Let's find the biaxial strain in the (0001) plane at which the mean nearest-neighbour distance of SiC (P6_3mc) hits 1.852 Å, within 0.002 Å. We use Quantum ESPRESSO 7.5 with PBEsol for each run. The settings we can run are -2.4, -1.6, -0.8 and 0 %, and those are the only ones available to us.

The first run is at 0 %, and it gives 1.884 Å. The result is too high. It helps to recall that stretching a crystal usually moves its atoms apart. Following that, we try −1.6 %, which gives 1.862 Å. Putting a straight line through the last two results puts the target at roughly −2.33 %. The closest setting is −2.4 %, and there we get 1.851 Å. This result is close enough to the target of 1.852 Å, which ends the search.